Finding the thickness of a film with (111) faces that gives Au (bcc) a chosen mean nearest-neighbour distance

The goal is the thickness of a film with (111) faces at which Au (bcc) has a mean nearest-neighbour distance of 2.7470 Å, to within 0.0030 Å. Each run uses PBEsol in VASP. The available settings are 3.7, 8.4, 13.1 and 17.8 Å. No others can be computed.

A first calculation at 13.1 Å gives 2.7358 Å. The value is too low. One run cannot tell the direction. We try 8.4 Å next and get 2.7174 Å.

The value moved away from the target. The next run is at 17.8 Å, on the other side. It gives 2.7466 Å. This is within the tolerance. The search ends.